**Selection of crystals that contain aluminium by band gap**

Which of 11 crystals that contain aluminium has a band gap of 1.18 eV, within 0.10 eV? The band gap is calculated for one candidate at a time with HSE06@PBE in GPAW 26.7.0. Before these calculations, the structures were relaxed with PBE.

Known values of mean atomic mass for the candidates are as follows.

```
candidate,mean atomic mass (u)
Li2AlGaO4 (C2/m),21.8
Ga3AlAs4 (P-4m2),67.0
Al5InN6 (R3),27.8
Al2Ga4SbAs2P3 (Cm),58.1
Al2B3As5 (C2),46.1
AlSb (wurtzite),74.4
Al2GaInSb2As2 (C2),79.0
AlGa3O6 (R-3),33.2
Al2GaInN4 (Pmm2),36.8
AlBSbP (R3m),47.6
AlGa6InN8 (Pm),42.0
```

Candidates are selected according to a trend among crystals that contain aluminium: earlier results show that a higher mean atomic mass mostly goes with a smaller band gap.

The first candidate, AlGa6InN8, gives a band gap of 2.47 eV.

To lower the result, Al2Ga4SbAs2P3, with a higher mean atomic mass of 58.1 u, is calculated next: 1.26 eV.

The search ends here, as this crystal fulfils the requirement.